Target band gap of KInP2S7 (C2): scan over biaxial strain in the (001) plane

We searched for the biaxial strain in the (001) plane that brought the band gap of KInP2S7 (C2) to 2.042 eV, within 0.009 eV, using PBEsol calculations in VASP 6.6.1. The available settings were -2.25, -1.5, -0.75 and 0 %, and no runs were made at other values.

At 0 %, the first calculation gave 2.076 eV. The first result, obtained at the end of the available range, was too high. Only one direction was left to search, and -1.5 % was tried next. It gave 2.012 eV. Drawing a straight line through the last two results gave about -0.80 % for the target. The run at -0.75 %, the nearest possible setting, gave 2.045 eV. This was close enough to the target, and we stopped the search at that point.